We search 11 point defects in crystals that contain selenium for a change in volume per atom of -0.505 %. The tolerance is 0.080 %. Candidates are calculated one after the other with PBE+D3(BJ) in GPAW 26.7.0. Earlier calculations provide the following values of distance to the site's neighbours.

```
candidate,crystal structure,defect,mean distance to neighbours (Å)
Ga3InSe3S,P3m1,"Cl-doped, cell of 32 atoms",2.613
GaIn3Se4,P3m1,"6.25% Sb, −2% biaxial strain in the (0001) plane",2.841
TiSn3Se4S4,P3m1,"Sb-doped, cell of 36 atoms",2.717
Ga4SeS3,P3m1,"C-doped, cell of 32 atoms",1.977
Se,P3_121,"Sb-doped, cell of 27 atoms",2.657
NbMoSeS3,P3m1,"Bi-doped, cell of 24 atoms",3.041
ZrSnSe2S2,P3m1,"Nb-doped, cell of 24 atoms",2.553
Ga4Se3S,Pm,"I-doped, cell of 32 atoms",2.791
ZnSnSe2,R3m,25% Al,2.388
GaIn3Se2S2,P3m1,"Pb-doped, −3% biaxial strain in the (0001) plane, cell of 32 atoms",3.033
WMoTeSe3,P3m1,"In-doped, cell of 24 atoms",2.683
```

This trend holds for point defects in crystals that contain selenium in earlier results: a larger distance to the site's neighbours mostly means a larger change in volume per atom. It guides the next choice. For In-doped WMoTeSe3, the first candidate, the change in volume per atom is 3.414 %. Since the value is too high, we try C-doped Ga4SeS3. Its distance to the site's neighbours of 1.977 Å is smaller. The result is -2.432 %. Below the target, the search moves to a larger distance to the site's neighbours and takes Nb-doped ZrSnSe2S2 (2.553 Å). This gives -0.250 %. A straight line through the last two results puts the target at a distance to the site's neighbours of about 2.486 Å. Of the remaining candidates, ZnSnSe2 with 25% Al comes nearest, at 2.388 Å. It gives -0.492 %. The result is close enough to -0.505 %, so this is the crystal looked for.